At which share of Ag replaced by Au does the mean nearest-neighbour distance of Al3Ag (Cu3Au type) come to 2.868 Å, within 0.001 Å? We determine this with PBE in Quantum ESPRESSO. Only the settings 0, 25, 50, 75 and 100 % are open to calculation.

A first calculation at 50 % gives 2.872 Å. The value is too high. With only one run we cannot tell the direction, so we try 100 % as well and obtain 2.865 Å. The last two runs, joined by a straight line, point to about 79 %. At 75 %, the nearest available setting, the result is 2.868 Å. This is close enough to the target of 2.868 Å, which ends the search after three runs.